At which biaxial strain in the (0001) plane does the density of Zn4CdTeS4 (R3m) come to 4.577 g/cm³, within 0.010 g/cm³? Calculations with Stillinger-Weber in LAMMPS 22 Jul 2025 are used to answer this. Only the following settings can be computed: -2, -1, 0, +1 and +2 %.

At 0 %, the first calculation gives 4.621 g/cm³. So far the result is too high. It is known that stretching a crystal usually lowers its density. This points to +1 % as the next setting, and it gives 4.572 g/cm³.

This run is within the tolerance. No further settings are tried. The exact target of 4.577 g/cm³ lies at about +0.90 % when interpolated between the runs.